This search looks for the biaxial strain in the (0001) plane at which the density of Al5As4P (R3m) hits 3.314 g/cm³ to within 0.007 g/cm³, using PBE as implemented in VASP. The setup allows runs at 0, +1, +2 and +3 % and at nothing in between.

Starting point: 0 %, which gives 3.364 g/cm³.
The value so far is too high. Since stretching a crystal usually lowers its density, the next setting to try is +1 %, which gives 3.314 g/cm³.
That is within the tolerance, so the search ends here.